This search determined the biaxial strain in its plane at which the film height of CrBrO (single layer) equalled 5.31 Å within 0.01 Å, using PBE+U in SIESTA 5.4.2. Only the settings -3, -1.5, 0, +1.5 and +3 % were open to calculation.

Starting at 0 %, the calculation returned 5.42 Å.

With the result too high and no direction yet known, the next run was placed at +3 %. It gave 5.31 Å.

This was within the tolerance, and the search ended.